Screening crystals that contain nitrogen by Fermi velocity

Which of 11 crystals that contain nitrogen has a Fermi velocity of 2.59 ×10⁵ m/s, within 0.20 ×10⁵ m/s? The Fermi velocity is calculated for one candidate at a time with AM05 in VASP.

Before choosing, we collect what is already known. Earlier calculations provide the mean nearest-neighbour distance for each candidate:

| candidate | mean nearest-neighbour distance (Å) |
|---|---|
| ZrMoN2 (P4/mmm) | 2.2049 |
| ZrMoCN (R3m) | 2.1949 |
| VN (rock salt) | 2.0385 |
| Ti2CN (R-3m) | 2.1227 |
| ZrTiN2 (P4/mmm) | 2.1978 |
| NbVCN (P3m1) | 2.0990 |
| AlWN2 (P3m1) | 1.8927 |
| VWN2 (Imm2) | 2.1053 |
| ZrWN2 (P4/mmm) | 2.2060 |
| HfTaCN (P4/mmm) | 2.2259 |
| TaCrCN (R3m) | 2.0776 |

Earlier results for crystals that contain nitrogen show that those with a larger mean nearest-neighbour distance mostly have a higher Fermi velocity. This rule guides the choice of the next candidate. We start with TaCrCN, which gives 3.37 ×10⁵ m/s. This is too high, so the next candidate should have a smaller mean nearest-neighbour distance. We take VN, whose mean nearest-neighbour distance is 2.0385 Å. It gives 4.48 ×10⁵ m/s. Here the rule of thumb fails. The result for VN moved away from the target, so the mean nearest-neighbour distance is not the whole story. We keep searching. To lower the result, we choose a smaller mean nearest-neighbour distance. The candidate AlWN2 (1.8927 Å) gives 2.47 ×10⁵ m/s. The result lies within the tolerance around the target, which makes this crystal the answer to the search.